Cd3Cu3P4 (P-43m): the share of Cd replaced by Mg that gives a chosen volume per atom

The question here is the share of Cd replaced by Mg at which the volume per atom of Cd3Cu3P4 (P-43m) comes to 18.02 Å³, within 0.04 Å³. It is answered by calculations with PBEsol in VASP. Calculations can be done at 0, 33.3, 66.7 and 100 % and at no other setting.

Starting at 100 %, the result is 17.48 Å³.

A value that is too low at the outermost setting leaves a single direction open. The search therefore continues with 33.3 % and obtains 18.02 Å³.

With this value the target of 18.02 Å³ is met, and no further run is needed.